## A target density among crystals that contain lithium

The search covers 8 crystals that contain lithium for a density of 4.783 g/cm³, within 0.200 g/cm³. Each candidate is run separately with SevenNet-0+D3(BJ) in SevenNet.

Below, the mean atomic mass of each candidate, known in advance.

```
candidate  structure  mean atomic mass (u)
Na5Li3F8      I4/mmm                 17.98
LiBiO3           R-3                 52.78
LiBiO2         P-6m2                 61.98
LiNbSb2O6       P4mm                 43.94
Li2Ge2O5        Ccc2                 26.57
Li4GeO4         Cmcm                 18.27
LiPO2           P3m1                 17.48
KLiBi2O6          R3                 56.00
```

Earlier results for crystals that contain lithium show that a higher mean atomic mass mostly goes with a higher density, which guides the choice. First candidate: KLiBi2O6, with a density of 6.714 g/cm³. To come down, the next choice is LiNbSb2O6, whose mean atomic mass of 43.94 u is lower. It gives 5.002 g/cm³. The result is too high. Next comes Li2Ge2O5, whose mean atomic mass is lower (26.57 u). It gives 3.476 g/cm³. Outcome: none. By the search rule and the results so far, the mean atomic mass should lie between 26.57 u and 43.94 u. No remaining candidate has a mean atomic mass in that interval. The nearest value came from LiNbSb2O6 (5.002 g/cm³).